# Finding the biaxial strain in the (001) plane that gives NaZnSb (P4/nmm) a desired density

We ask at which biaxial strain in the (001) plane the density of NaZnSb (P4/nmm) reaches 4.82 g/cm³, within 0.02 g/cm³, and answer this with PBEsol calculations in VASP 6.6.1. Runs are available at -1.5, 0, +1.5 and +3 % and at no other settings.

At 0 %, the starting point, the result is 4.88 g/cm³.

The value so far is too high. Since stretching a crystal usually lowers its density, the next run moved to +1.5 %, which gave 4.79 g/cm³. The target of 4.82 g/cm³ is bracketed by the results for 0 % and +1.5 %, adjacent settings, but both miss the tolerance. The best available choice is +1.5 %, giving 4.79 g/cm³. Drawing a straight line between the two results, the target would be reached at about +1.0 %.